**Finding the biaxial strain in the (001) plane that gives Cu3AsS4 (Pmn2_1) a target strain normal to the plane**

At which biaxial strain in the (001) plane does the strain normal to the plane of Cu3AsS4 (Pmn2_1) reach 0.6 %, within 0.1 %? Calculations with PET-OMat-S in UPET answer this. Calculations can be run at -1, -0.5, +0.5 and +1 % and at no other settings.

The search starts at +0.5 % with a result of -0.3 %. So far the value is too low. Given that a crystal that is stretched in a plane usually gets thinner across it, -0.5 % is run next and produces 0.3 %.

A straight line through the last two runs reaches the target at about -1.00 %. The nearest available setting, -1 %, gives 0.6 %. This meets the target 0.6 % within the tolerance. The search ends here, after three runs.